Identification of a crystal of prescribed density among crystals that contain platinum

Calculations with PBE+D3(BJ) in VASP 6.6.1 were performed for one candidate at a time, in order to identify among 16 crystals that contain platinum one whose density is 6.55 g/cm³, within 0.20 g/cm³.

Known values of mean atomic mass for the candidates are given in the table.

| candidate | structure | mean atomic mass (u) |
|---|---|---|
| VPt3Se8 | P2/m | 105.7 |
| NbPt2Se6 | C2/m | 106.3 |
| CdPtF6 | R-3m | 52.7 |
| PtSnTe2S2 | P3m1 | 105.5 |
| ZrPtS4 | C2/m | 69.1 |
| HfPt2TeSeS4 | Cm | 100.4 |
| ZrPt2Te5Se | P3m1 | 133.2 |
| TiPt2Te5Se | P3m1 | 128.3 |
| PtTeS | P-6m2 | 118.2 |
| V2Pt2TeS7 | P3m1 | 70.3 |
| HfPt2Te5Se | P3m1 | 142.8 |
| Ta2PtWSe8 | P3m1 | 114.4 |
| V2Pt2Se7S | P3m1 | 89.7 |
| Pt4Te3Se4S | P3m1 | 125.9 |
| TaPt2Se2S4 | P-3m1 | 95.3 |
| Pt3TeSe5 | R3 | 123.1 |

The selection was guided by earlier results for crystals that contain platinum, in which a higher mean atomic mass is mostly accompanied by a higher density.

1. The search was begun with PtSnTe2S2, for which 7.64 g/cm³ was obtained.
2. The target having been exceeded, TaPt2Se2S4 was chosen for its lower mean atomic mass of 95.3 u. Its calculation gave 8.27 g/cm³.
3. The result for TaPt2Se2S4 moved away from the target, contrary to the rule of thumb, so the mean atomic mass does not alone determine the outcome. The search was continued. As the value exceeded the target, ZrPtS4, whose mean atomic mass is lower at 69.1 u, was calculated next and gave 5.71 g/cm³.
4. A straight line through the last two results indicates a mean atomic mass near 77.7 u. Among those left, V2Pt2TeS7 (70.3 u) is nearest and gave 6.66 g/cm³.

This crystal is thus the one that was looked for, and no further candidates were calculated.